Question: at what strain along [001] under uniaxial stress is the band gap of LiCl (rock salt) equal to 6.388 eV, within 0.006 eV? Method: PBEsol calculations with VASP. Keep in mind that runs can be done at -1.6, -0.8, 0, +0.8 and +1.6 % and nowhere in between.

Start with +1.6 %: the result is 6.288 eV. The first result, taken at an end of the range, was too low. That leaves settings on one side only, so we go on with +0.8 %, which yields 6.330 eV. A straight line through the last two runs reaches the target at about -0.30 %. The nearest available setting is 0 %, which gives 6.369 eV. Closer, but not there yet, so the next run goes on to -1.6 %: 6.401 eV. From the last two runs, a linear estimate puts the target at about -0.95 %. At -0.8 %, the nearest available setting, the result is 6.386 eV. The result is within the tolerance, so no more runs are needed. The search took five runs.